### Biaxial strain in the (110) plane as a control on the strain normal to the plane of Sr2TiO4 (I4/mmm)

Using rigid-ion Morse in LAMMPS 22 Jul 2025, the biaxial strain in the (110) plane is varied until the strain normal to the plane of Sr2TiO4 (I4/mmm) lies within 0.100 % of -1.041 %. Only the settings -2, -1, +1 and +2 % were available for the runs.

At -1 %, the first run yields 0.577 %. With the value too high, the choice of the next setting follows from the fact that a crystal that is stretched in a plane usually gets thinner across it. It is +1 %, with a result of -0.533 %. Linear estimation from the last two runs gives about +1.9 %. At +2 %, the closest setting available, the result is -1.019 %. With this value inside the tolerance, the search stops after three runs.